The aim is to find the pressure at which the lattice parameter a of NbO2 (rutile) reaches 4.910 Å, within 0.002 Å. This is determined from r2SCAN calculations in VASP. Results can be obtained for 0, 2, 4, 6 and 8 GPa, and for no setting in between or beyond.

The initial run is at 2 GPa. It gives 4.932 Å. The next run uses 4 GPa and gives 4.921 Å. It was chosen because the value so far is too high and pressure usually shortens the lattice parameters. Fitting a straight line to the last two results puts the target near 6.0 GPa. The run is made at 6 GPa, the nearest available setting, giving 4.911 Å. The result lies close enough to the target of 4.910 Å, so no further run is needed.